## Finding the biaxial strain in the (001) plane that gives NiPS3 (C2/m) a chosen density

The question is which biaxial strain in the (001) plane brings the density of NiPS3 (C2/m) to 3.41 g/cm³, within 0.01 g/cm³. Calculations with PET-OMat-S+D3(BJ) in UPET answer it. The set of possible settings is limited to 0, +1, +2 and +3 %.

First setting: +3 %. Result: 3.30 g/cm³. The value so far is too low. It is known that stretching a crystal usually lowers its density. This points to +2 %. The run there gave 3.35 g/cm³. A straight line through the last two results points to roughly +0.8 %. The next run uses +1 %, the nearest setting. It yields 3.41 g/cm³. This meets the target of 3.41 g/cm³ within the tolerance. The search stops after three runs.